In this example we search among 12 crystals that contain sodium. The goal is a longitudinal speed of sound of 2.866 km/s, within 0.100 km/s. We run SevenNet-0 calculations in SevenNet 0.13.0, one candidate after another. Here is a table of the mean nearest-neighbour distance for all candidates. The values come from earlier calculations.

\begin{tabular}{lr}
\hline
candidate & mean nearest-neighbour distance (Å) \\
\hline
Na3I2Cl (C2/c) & 3.02 \\
Na2V3Cl8 (R-3m) & 2.55 \\
NaAgPdH4 (I-4m2) & 1.85 \\
Na3Ta2AgSb2O12 (R3) & 2.08 \\
Na2NbSbO6 (R-3) & 2.08 \\
NaLuRhSb (F-43m) & 2.94 \\
NaPd4Sb2 (R-3m) & 2.74 \\
NaLaTi2O6 (P4/mmm) & 2.10 \\
NaFeSn (P6\_3/mmc) & 2.86 \\
NaCl (rock salt) & 2.84 \\
Na3ICl2 (C2/c) & 2.88 \\
Na2TaSbO6 (P2\_1/c) & 2.07 \\
\hline
\end{tabular}

Here is a useful pattern from earlier results. Among crystals that contain sodium, the longitudinal speed of sound is mostly lower when the mean nearest-neighbour distance is larger. This guides the search.

We start with Na2V3Cl8. The calculation gives 3.529 km/s. This result is too high. So we pick a crystal with a larger mean nearest-neighbour distance. We choose NaPd4Sb2, whose mean nearest-neighbour distance is 2.74 Å. It gives 3.130 km/s. A straight line through the last two results puts the target at a mean nearest-neighbour distance of about 2.87 Å. Of the remaining candidates, Na3ICl2 comes nearest (2.88 Å), and it gives 3.396 km/s. With Na3ICl2, we got further from the target. The rule of thumb did not work here. Other things besides the mean nearest-neighbour distance matter. The search goes on. To bring the value down, a crystal with a larger mean nearest-neighbour distance is chosen: Na3I2Cl, at 3.02 Å. It gives 2.932 km/s. Here we have found the crystal we were looking for. No more candidates need checking.